We search 11 crystals of space group R-3m that contain oxygen for one with a density of 9.67 g/cm³ within 0.20 g/cm³, calculating the density with r2SCAN+rVV10 in VASP for one candidate at a time.

The following table gives the mean atomic mass of each candidate, available before the search.

```
candidate,mean atomic mass (u)
Tl2O,141.6
SrCa2P2O8,27.5
AuO2,76.3
TaO2,71.0
NbO2,41.6
CuO2,31.8
NaTlO2,64.8
LiInO2,38.4
AlCuO2,30.6
TlAuO2,108.3
TaVO4,49.3
```

The choice follows a trend from earlier results for crystals of space group R-3m that contain oxygen: those with a higher mean atomic mass mostly show a higher density.

1. Starting with LiInO2, we find a density of 5.91 g/cm³.
2. Since the result is too low, the next candidate has a higher mean atomic mass. For AuO2 (76.3 u), we obtain 10.27 g/cm³.
3. A linear estimate from the last two points suggests a mean atomic mass near 71.1 u. The closest remaining candidate is TaO2, at 71.0 u, giving 9.73 g/cm³.

This crystal meets the requirement, and no further candidates need checking.